The question here is at which share of As replaced by P the longitudinal speed of sound of In2CdSnAs4 (I-42m) reaches 4.863 km/s, within 0.040 km/s. We answer it with r2SCAN calculations in VASP 6.6.1. The list of possible settings is short: 0, 25, 50, 75 and 100 %. Nothing outside that list can be run.

A first run at 50 % gives 4.434 km/s. Too low so far, and one run doesn't tell us the direction. We try 0 % next and get 4.086 km/s. Since the last step went the wrong way, we try 100 % on the opposite side and get 4.843 km/s. That is within the tolerance, and the search stops after three runs.